## Which of the crystals of three elements has the wanted Debye temperature

Question: which of 10 crystals of three elements has a Debye temperature of 302.0 K, within 10.0 K? The Debye temperature is calculated with PET-OMAD-S in UPET 0.3.1, one candidate at a time. Earlier calculations give the volume per atom of each candidate:

| candidate | structure | volume per atom (Å³) |
|---|---|---|
| SiGeSn2 | P2/c | 27.64 |
| GaInN2 | R3m | 13.43 |
| Ba4ICl7 | Pm | 29.69 |
| ZrHfN2 | P3m1 | 11.54 |
| GaIn3Te4 | Pmmm | 27.96 |
| Mg5Se2S3 | I-4m2 | 23.92 |
| In2SbAs | R3m | 31.40 |
| Y3ScCu4 | Im-3m | 19.20 |
| NaGaSi | P4/nmm | 20.72 |
| TiGa2Ag | P4/mmm | 15.57 |

Among crystals of three elements, those whose volume per atom is larger have mostly shown a lower Debye temperature in earlier results. The search uses this as a guide.

The first candidate, Mg5Se2S3, gives 278.9 K.

To go up, the next choice is NaGaSi, whose volume per atom of 20.72 Å³ is smaller. It gives 258.7 K.

Against the rule of thumb, NaGaSi lands further from the target. The volume per atom alone does not decide the result, and the search continues. Since the result falls short of the target, the next candidate is chosen with a smaller volume per atom. This is Y3ScCu4, with a volume per atom of 19.20 Å³, and its calculation yields 297.3 K.

With this result the search has found its crystal, after three runs.